The task is to find which of 11 crystals with the cubic Laves structure has a density of 10.431 g/cm³, within 0.300 g/cm³. We shall calculate the density with PET-OMat-S in UPET, taking one candidate after another. Before we start, here is the mean atomic mass of each candidate, which is known in advance.

| candidate | mean atomic mass (u) |
|---|---|
| ScCo2 | 54 |
| CaLi2 | 18 |
| TaRu2 | 128 |
| NaPt2 | 138 |
| NbRu2 | 98 |
| ZrV2 | 64 |
| Au2P | 142 |
| HfV2 | 93 |
| CaPt2 | 143 |
| TiV2 | 50 |
| ZrW2 | 153 |

In earlier results for crystals with the cubic Laves structure, the mean atomic mass and the density mostly rise together, with a higher mean atomic mass going with a higher density. This tells us which candidate to pick.

The first candidate is Au2P. Its density comes out as 12.244 g/cm³. Since the value is too high, we look for a lower mean atomic mass. TaRu2 has 128 u, and its result is 13.597 g/cm³. This time the rule of thumb fails: TaRu2 is further from the target than before. So mean atomic mass is not all that counts, and we keep going. We are above the target, so we go to HfV2, whose mean atomic mass is lower at 93 u. This gives 9.534 g/cm³. If we draw a straight line through the last two results, the target falls at a mean atomic mass of roughly 101 u. The closest remaining candidate is NbRu2 (98 u), which gives 10.403 g/cm³. The result is near enough to 10.431 g/cm³, and this crystal is the one we wanted.